For HfSnSe4 (P-3m1), the pressure is sought at which the minimum direct gap comes to 1.48 eV (within 0.01 eV). The runs use HSE06 in VASP. All calculations use structures relaxed earlier with PBE+D3(BJ). The accessible settings are limited to 0, 1.5, 3 and 6 GPa.

The first run, at 0 GPa, gives 1.65 eV.

An extreme setting was tried first, and its value is too high. The search therefore moves to the remaining side, starting with 3 GPa, which yields 1.56 eV.

A linear estimate from the last two runs gives about 5.7 GPa. The next run uses the nearest setting, 6 GPa, and gives 1.48 eV.

This matches the target of 1.48 eV within the tolerance, so the search ends after three runs.